Finding the biaxial strain in the (0001) plane that gives a target mean nearest-neighbour distance for WMoSeS3 (P3m1)

For WMoSeS3 (P3m1), I searched for the biaxial strain in the (0001) plane that gives a mean nearest-neighbour distance of 2.422 Å within 0.001 Å, using PBE+D3(BJ) in VASP. Only -0.5, 0, +0.5 and +1 % can be run, and nothing in between.

A first run at 0 % yields 2.425 Å.
The last value is too high, and stretching a crystal usually moves its atoms apart. The next setting is therefore -0.5 %, with a result of 2.422 Å.
This meets the target within the tolerance. Total: two runs.